The question is at which biaxial strain in the (001) plane the band gap of AlInAs2 (P-4m2) reaches 0.44 eV, within 0.01 eV. I answered it with PBE calculations in Elk 10.4.9. Keep in mind that runs are only possible at -1, 0, +1 and +2 %, so the answer has to be one of those settings.

I started at 0 % and got 0.47 eV. Too high. With only one point it isn't clear which way to move, so I tried +1 % next and got 0.44 eV. This one is inside the tolerance, which ends the search.